Screening crystals that contain lead by density

This search runs through 15 crystals that contain lead, one calculation at a time, until one has a density of 7.9 g/cm³, within 0.1 g/cm³. All calculations use PET-MAD-S 1.6 in UPET 0.3.1.

To guide the choice, the table below gives the mean atomic mass of each candidate, which is known in advance.

| candidate | structure | mean atomic mass (u) |
|---|---|---|
| Hg3Pb2Se5 | I-4m2 | 141.10 |
| MgPb2SeS2 | P3m1 | 96.97 |
| SiPbC2 | R3m | 64.83 |
| GePb2C | P3m1 | 124.76 |
| Si3Pb | P3m1 | 72.86 |
| PbF2 | P4_12_12 | 81.73 |
| Au4PbP10 | R3m | 86.99 |
| Ca3PbO | Pm-3m | 68.69 |
| Pb2TeSe | P4/mmm | 155.24 |
| CdPbI4 | P4/mmm | 137.87 |
| Pb2TeSe | Imma | 155.24 |
| ZnPb | WC type | 136.29 |
| SnPb3SeS3 | Pm-3m | 114.43 |
| Pb5Te3S2 | I4/mmm | 148.29 |
| SnPbSeS | P3m1 | 109.24 |

In earlier results for crystals that contain lead, the mean atomic mass and the density have mostly risen together, so that a higher mean atomic mass meant a higher density. The search follows this trend.

For SnPbSeS, tried first, the density is 6.4 g/cm³. Too low, so we move to a higher mean atomic mass. The choice is Pb5Te3S2, whose mean atomic mass is 148.29 u, and its result is 7.7 g/cm³. The result is below the target. Turning to a crystal with a higher mean atomic mass, we pick Pb2TeSe (P4/mmm) (155.24 u) and get 7.9 g/cm³. This result is within the tolerance, and so this crystal is the answer to the search.